Finding the biaxial strain in the (100) plane for a target volume per atom in GaIn5Bi6 (P-4m2)

The task is to find the biaxial strain in the (100) plane that gives GaIn5Bi6 (P-4m2) a volume per atom of 28.365 Å³. The result may differ from the target by 0.040 Å³. Each run uses PBEsol in GPAW. Runs can be carried out at -1.5, -0.75, 0, +0.75 and +1.5 % and at no other settings.

The first setting tried is +0.75 %. The calculation gives 28.715 Å³.

The current value is too high. From physics, stretching a crystal usually gives it more volume. The search therefore moves to -0.75 %. This run gives 28.276 Å³.

The target lies between the results at -0.75 % and +0.75 %. The next run is therefore at 0 %, which lies between them. It gives 28.488 Å³.

The settings -0.75 % and 0 % are neighbours. The target of 28.365 Å³ lies between their results. Neither result is within the tolerance. The closer one comes from -0.75 %, with 28.276 Å³. A straight line between the two results reaches the target at about -0.44 %.

The table below gives each run in turn. The sequence matches the order of the work.

<table>
<tr><th>strain (%)</th><th>volume per atom (Å³)</th></tr>
<tr><td>0.75</td><td>28.715</td></tr>
<tr><td>-0.75</td><td>28.276</td></tr>
<tr><td>0</td><td>28.488</td></tr>
</table>